We are given 14 crystals that contain titanium. We look for one whose density equals 10.9 g/cm³ to within 0.2 g/cm³. Each candidate is calculated separately with PBE in VASP 6.6.1. The table below gives the known mean atomic mass of every candidate.

```json
[
  {"candidate": "Ti2NiSi3 (C222)", "mean atomic mass (u)": 39.8},
  {"candidate": "Zr2HfTiN4 (C2)", "mean atomic mass (u)": 58.1},
  {"candidate": "TiMoSi4 (Amm2)", "mean atomic mass (u)": 42.7},
  {"candidate": "TiNbCrN3 (Imm2)", "mean atomic mass (u)": 39.1},
  {"candidate": "Ti2Ni2PtGe (Pmn2_1)", "mean atomic mass (u)": 80.1},
  {"candidate": "BaTiO3 (cubic perovskite)", "mean atomic mass (u)": 46.6},
  {"candidate": "Ba3ZrTi2O9 (Pmm2)", "mean atomic mass (u)": 49.5},
  {"candidate": "TiPd2 (I4/mmm)", "mean atomic mass (u)": 86.9},
  {"candidate": "TiSi2 (Cmcm)", "mean atomic mass (u)": 34.7},
  {"candidate": "TiWN2 (R-3m)", "mean atomic mass (u)": 64.9},
  {"candidate": "TiGaO3 (cubic perovskite)", "mean atomic mass (u)": 33.1},
  {"candidate": "TiGe2 (Fddd)", "mean atomic mass (u)": 64.4},
  {"candidate": "TiSnO4 (Pnc2)", "mean atomic mass (u)": 38.4},
  {"candidate": "Ba2TiTaO6 (Fm-3m)", "mean atomic mass (u)": 59.9}
]
```

For crystals that contain titanium, earlier results link the mean atomic mass to the density. A higher mean atomic mass mostly comes with a higher density. The search follows this trend.

Step 1: calculate TiNbCrN3. The result is 6.6 g/cm³. The last result lies below the target. We pick TiWN2, since its mean atomic mass of 64.9 u is higher. Its result is 10.9 g/cm³. The value 10.9 g/cm³ for TiWN2 lies within the tolerance. So TiWN2 is the answer, found after two runs.